**Searching crystals of space group Amm2 that contain palladium for a chosen maximum zone-centre phonon frequency without LO shift**

In this example, the question is which of 11 crystals of space group Amm2 that contain palladium has a maximum zone-centre phonon frequency without LO shift of 228 cm⁻¹, within 7 cm⁻¹. We calculate the maximum zone-centre phonon frequency without LO shift for one candidate at a time, using PET-OMat-S in UPET. Here is the bulk modulus of every candidate, taken from earlier calculations:

```
candidate,bulk modulus (GPa)
Fe3CoAuPd,128
CoPd3Ge2,130
Pd5IrSi2Ge,168
Ca2CdPd,36
ZrTiPdSi3,125
MnFeCo3Pd3,139
CuAg3Pd2Sn2,101
Co2Pd4Si3,178
La2Ga4NiPd,80
Ti3CoPd2Ge3,150
Co4NiPd3,175
```

Among crystals of space group Amm2 that contain palladium, those with a higher bulk modulus have mostly shown a higher maximum zone-centre phonon frequency without LO shift in earlier results. That rule guides the choice here.

Starting with Pd5IrSi2Ge, the calculation yields 390 cm⁻¹. The value lies above the target. A crystal with a lower bulk modulus is therefore next: La2Ga4NiPd, whose bulk modulus is 80 GPa. It gives 232 cm⁻¹. That value is close enough to the target of 228 cm⁻¹, and this crystal is the one the search was after. It took two runs.